## Searching among crystals that contain phosphorus for a chosen minimum direct gap

Which of 10 crystals that contain phosphorus has a minimum direct gap of 0.7 eV, to within 0.1 eV? To find out, the minimum direct gap is calculated for one candidate at a time with PBE in VASP 6.6.1. Earlier calculations already give the formation energy of each candidate, as the table below shows.

| candidate | structure | formation energy (eV/atom) |
|---|---|---|
| K5SrCaP3 | I-4m2 | -0.5050 |
| BPO4 | P3_121 | -2.2777 |
| Mg3Cd3P4 | P-42m | -0.1876 |
| MgCdPCl | Pmm2 | -0.7352 |
| Y2Si3P4O3 | P-42_1m | -1.4782 |
| K4BeP2 | R-3m | -0.3895 |
| Al2Ga2InP5 | Cm | -0.4569 |
| Al3In2As3P2 | Cm | -0.4059 |
| MgSiP2 | Pna2_1 | -0.4385 |
| Ga3In2P5 | Cm | -0.3275 |

For crystals that contain phosphorus, past results indicate that the formation energy and the minimum direct gap tend to move in opposite directions. A higher formation energy therefore points to a smaller minimum direct gap, which informs the next choice.

Beginning with Al3In2As3P2, we obtain a minimum direct gap of 1.1 eV. The last result is too high. Going to a higher formation energy means Ga3In2P5 (Cm), with -0.3275 eV/atom, and its result is 0.9 eV. To bring the value down, the next choice has a higher formation energy: Mg3Cd3P4, at -0.1876 eV/atom, giving 0.3 eV. Here the search runs out of candidates. The guiding rule and the figures gathered over three runs suggest that the crystal in question ought to have a formation energy between -0.3275 eV/atom and -0.1876 eV/atom. None of the untried crystals falls within those bounds, however. The best result remains that of Ga3In2P5 (Cm), at 0.9 eV.